This part of the data set asks which of 10 films with (11-20) faces has a surface energy of 1.90 J/m², within 0.05 J/m². The surface energy is calculated for one candidate at a time with MACE-MPA-0+D3(BJ) in MACE. For each candidate, the mean nearest-neighbour distance is already known from previous calculations. These values are listed below.

<table>
<tr><th>candidate</th><th>crystal structure</th><th>film</th><th>mean nearest-neighbour distance (Å)</th></tr>
<tr><td>ScAlGaN3(11-20)</td><td>P3m1</td><td>4.8 Å</td><td>1.886</td></tr>
<tr><td>GaIn2P3(11-20)</td><td>P3m1</td><td>8.1 Å</td><td>2.434</td></tr>
<tr><td>GaAlN2(11-20)</td><td>P3m1</td><td>9.4 Å</td><td>1.870</td></tr>
<tr><td>Al2GaSb3(11-20)</td><td>P3m1</td><td>4.4 Å</td><td>2.639</td></tr>
<tr><td>NaBiS2(11-20)</td><td>R-3m</td><td>8.0 Å</td><td>2.649</td></tr>
<tr><td>ZnAl4As4Se(11-20)</td><td>R3m</td><td>4.0 Å</td><td>2.413</td></tr>
<tr><td>HfTiSi2C4(11-20)</td><td>P3m1</td><td>8.1 Å</td><td>1.888</td></tr>
<tr><td>MgZnO2(11-20)</td><td>P3m1</td><td>4.9 Å</td><td>1.926</td></tr>
<tr><td>ZnS(11-20)</td><td>R3m</td><td>5.8 Å</td><td>2.288</td></tr>
<tr><td>GaInP2(11-20)</td><td>P3m1</td><td>6.0 Å</td><td>2.386</td></tr>
</table>

Within films with (11-20) faces, previous results show an opposite trend between the two properties: as the mean nearest-neighbour distance increases, the surface energy mostly decreases. The next candidate is chosen with this in mind. First, ZnAl4As4Se(11-20) is calculated. Its surface energy is 0.77 J/m². To bring the result up, the search picks a crystal with a smaller mean nearest-neighbour distance: GaAlN2(11-20) (1.870 Å). It gives 2.22 J/m². By a linear estimate from the last two results, the target corresponds to a mean nearest-neighbour distance near 1.990 Å. The closest remaining candidate is MgZnO2(11-20) (1.926 Å), which yields 1.49 J/m². A linear estimate from the last two results places the target near a mean nearest-neighbour distance of 1.895 Å. The closest remaining candidate is HfTiSi2C4(11-20), at 1.888 Å. It gives 1.64 J/m². That is below the target. The next candidate therefore has a smaller mean nearest-neighbour distance: ScAlGaN3(11-20), at 1.886 Å, which gives 1.89 J/m². It matches the target of 1.90 J/m², so the search ends here.